For KPb2 (cubic Laves), the share of Pb replaced by P is varied until the volume per atom comes to 22.410 Å³ within 0.800 Å³, with each run calculated by r2SCAN in VASP. The available settings are 0, 25, 50, 75 and 100 %, and runs at settings in between are not possible.

Starting at 0 %, the calculation gives 35.665 Å³. Starting from an end setting gave a result that is too high. The search therefore proceeds in the one direction left open, to 50 %, where the result is 27.902 Å³. From the last two runs, a straight line puts the target at about 85 %. Closest to that is 75 %, with a result of 24.061 Å³. Not far enough yet. Continuing in the same direction to 100 % gives 20.140 Å³. At this point the search stops with no setting inside the tolerance. For the neighbours 75 % and 100 % the results enclose 22.410 Å³, and the nearer one is 75 %, with 24.061 Å³. Drawing a straight line between the two results gives about 86 % for the target.